Using GPAW with r2SCAN+D3(BJ), we search for the biaxial strain in the (001) plane that brings the minimum direct gap of GaInAs2 (P-4m2) to 0.342 eV within 0.005 eV. Prior relaxation of the structures used r2SCAN. No setting other than -0.8, 0, +0.8 and +1.6 % can be sampled.

The search begins at +1.6 %, with a result of 0.247 eV. The opening run at the edge of the range produced a value that is too low. With one side excluded, the search continues at +0.8 %, which yields 0.281 eV.

A straight line through the last two runs reaches the target at about -0.64 %. The nearest available setting, -0.8 %, gives 0.339 eV. The search is complete after three runs, since this value matches the target within the tolerance.